**A search among crystals that contain oxygen for a wanted value of density**

Among 11 crystals that contain oxygen, I looked for one with a density of 6.575 g/cm³ (within 0.200 g/cm³), calculating candidates one by one with SevenNet-0 in SevenNet 0.13.0. The mean atomic mass of each candidate is already known and is listed below.

```
candidate,mean atomic mass (u)
CsNaH2O2 (Pm),32
Ce2YO3 (P-3m1),70
BaSrRuSnO6 (I-4),54
KTlSeO (Pmm2),85
LiSc2NbO6 (Pm),29
Ba2TaBiO6 (P4/mmm),76
MgTiO3 (R32),24
In2SiGeO7 (Cm),40
CaGeSnO5 (C2/c),39
ZrTiO4 (Pmmn),34
AlInO3 (R3c),38
```

Among crystals that contain oxygen, a higher mean atomic mass has generally gone together with a higher density in earlier results. The selection here is guided accordingly.

The first candidate is AlInO3, with a calculated density of 5.969 g/cm³. That is too low, so the next candidate should have a higher mean atomic mass: In2SiGeO7, at 40 u. It gave 5.165 g/cm³. The result for In2SiGeO7 moved away from the target, against the rule of thumb, so the mean atomic mass is evidently not all that counts. Since the result is below the target, I chose a crystal with a higher mean atomic mass, namely BaSrRuSnO6 (54 u), which gave 6.514 g/cm³. That matches the target of 6.575 g/cm³, so this crystal is the one looked for.